Which biaxial strain in the (0001) plane gives Si2C3 (R3m) a band gap of 1.004 eV, within 0.007 eV? We address this with GFN1-xTB calculations in tblite 0.8.0. Before computing these properties, we relaxed each structure with PBEsol. Calculations are available only at 0, +0.5, +1 and +1.5 %.

Our first run uses 0 % and returns 0.959 eV. Starting from the end of the range gives a value that falls short of the target. All remaining settings lie on one side. The next choice is +0.5 %, giving 1.009 eV. This is within the tolerance, so no further run is needed. By interpolation, the setting for exactly 1.004 eV is about +0.450 %.